**Looking through crystals of 5 elements for the required band gap**

Among 16 crystals of 5 elements, I am looking for one with a band gap of 2.291 eV, within 0.200 eV. I calculate the band gap one candidate at a time with HSE06@PBE in GPAW 26.7.0. Before these calculations, the structures had been relaxed with LDA.

The candidates are listed below with their known values of mean atomic mass.

| candidate | structure | mean atomic mass (u) |
|---|---|---|
| LiAlH2CO5 | Imma | 12.8 |
| BaSrZnMoO6 | F-43m | 48.2 |
| TaAlSiGeO8 | I-4m2 | 36.4 |
| CsHgSbSe2S | Cmc2_1 | 107.5 |
| HfSi2GeSn2N8 | Pm | 46.9 |
| K2SnBiAsS6 | P3 | 61.2 |
| MgZnCdHgTe4 | I-4 | 114.1 |
| LiTaNbAgO6 | R3 | 48.5 |
| NaZrNbPbO6 | F-43m | 51.0 |
| Ba2SrCaSn4O12 | I4/mmm | 53.5 |
| Cs2Cd2Sb2SeS5 | Cm | 81.1 |
| ZrHfSiGeO8 | I-4m2 | 41.5 |
| YNbSiGeS8 | I-4m2 | 44.9 |
| MgZnCd4Se5S | Pm | 80.5 |
| MgZnCd4Se3S3 | Pm | 72.7 |
| MgZnCd4SeS5 | Pm | 64.9 |

Earlier results for crystals of 5 elements indicate that the band gap tends to be smaller when the mean atomic mass is higher, so I chose candidates with this in mind. The first candidate is TaAlSiGeO8, with a band gap of 5.830 eV. The value is above the target. I therefore chose MgZnCd4Se5S, with its higher mean atomic mass of 80.5 u, and got 1.866 eV. From a linear estimate over the last two runs, the mean atomic mass should be about 75.8 u. The closest remaining candidate is MgZnCd4Se3S3 at 72.7 u, which gives 2.078 eV. Drawing a straight line through the two latest results suggests a mean atomic mass of roughly 64.9 u. The closest remaining crystal is MgZnCd4SeS5, at 64.9 u, which yields 2.429 eV. This is the crystal I was looking for, so the search ends after four runs.